For MgSnO2 (Pm), a volume per atom of 13.8 Å³ is targeted, with a tolerance of 0.1 Å³. The pressure is varied, and each setting is calculated with PET-MAD-S 1.6+D3(BJ) in UPET. Only the settings 0, 2.5, 5 and 7.5 GPa are accessible in the calculations.

The first run, at 0 GPa, gives 15.8 Å³. The last result was too high. The correction follows from the fact that pressure lowers the volume per atom. The next run was made at 5 GPa. This gave 14.3 Å³. A linear estimate puts the target at roughly 6.7 GPa. The nearest setting, 7.5 GPa, gives 13.8 Å³. The target was 13.8 Å³, and this result lies within the tolerance. The search therefore ends.